Which of 14 crystals of space group Pmm2 has a formation energy of −1.243 eV/atom, within 0.070 eV/atom? We calculate the formation energy for one candidate at a time, with LDA in SIESTA 5.4.2.

The mean nearest-neighbour distance of every candidate is already known from earlier calculations. Here they are.

```
candidate   mean nearest-neighbour distance (Å)
Mg2Zn2Te3S                                2.528
CuAg2Sn                                   2.787
WMoN2                                     2.152
AlGaSbP                                   2.453
Al3Ga3P5N                                 2.269
Ta3NbSi4                                  2.626
Zn3CuSn2                                  2.559
InCu3Au3Sn                                2.556
CdSn5O6                                   2.186
Na2Cd2TeC                                 2.500
TiSnN2Cl2                                 2.187
HfTiCuAs3                                 2.595
BeCd2HgSe4                                2.421
ScTaSn2O6                                 2.002
```

A rule of thumb guides the next pick. In earlier results for crystals of space group Pmm2, those with a larger mean nearest-neighbour distance mostly have a higher formation energy.

Mg2Zn2Te3S comes first. It gives −0.658 eV/atom. To bring the value down, we need a smaller mean nearest-neighbour distance. AlGaSbP has 2.453 Å and gives −0.250 eV/atom. Against expectation, AlGaSbP moved the value away from the target. The mean nearest-neighbour distance is only part of the story. We keep looking. To bring the value down, we need a smaller mean nearest-neighbour distance. CdSn5O6 has 2.186 Å and gives −1.437 eV/atom. A straight line through the last two results puts the target at a mean nearest-neighbour distance of about 2.230 Å. Of the crystals left, Al3Ga3P5N comes closest, at 2.269 Å. It gives −0.475 eV/atom. Fitting a straight line to the last two results gives a mean nearest-neighbour distance of about 2.203 Å. So TiSnN2Cl2 is next, at 2.187 Å. Its result is −1.210 eV/atom. The result is within the tolerance of the target value. This crystal is the answer.